For 8 crystals of space group P2_1/c that contain oxygen, the task is to find one whose lattice parameter b equals 4.858 Å within 0.030 Å, by calculating the lattice parameter b of single candidates in VASP with LAK. The mean atomic mass is known for all candidates, as shown in the table.

```
candidate  mean atomic mass (u)
Sn2O3                        57
Pb2O3                        92
ZrTiO4                       34
ZrHfO4                       56
TaNbO4                       56
TaVO4                        49
TaIrO4                       73
Ge2O3                        39
```

In earlier results for crystals of space group P2_1/c that contain oxygen, the mean atomic mass and the lattice parameter b mostly rise together: a higher mean atomic mass goes with a larger lattice parameter b. This trend is used in selecting the next candidate.

Pb2O3 was calculated first and yielded 5.749 Å.

Since the value was above the target, TaVO4 was tried next, with a lower mean atomic mass of 49 u. The result was 4.714 Å.

Being below the target, the result points to a higher mean atomic mass. For ZrHfO4 (mean atomic mass 56 u), the calculation gave 4.873 Å.

The result lies within the tolerance, and the crystal is taken as the one that was looked for.